The volume per atom of BeS (P6_422) was to be brought to 12.54 Å³, within 0.05 Å³, by choice of the pressure. The runs used PBE in the unnamed plane-wave code. Only the settings 0, 0.3, 5, 7.5 and 10 GPa were available for the runs.

The search began at 0.3 GPa, which gave 13.40 Å³.

The next setting, 7.5 GPa, was chosen on the side indicated by the fact that pressure lowers the volume per atom, as the value so far was too high. It gave 12.57 Å³. The value lay within the tolerance, which ended the search.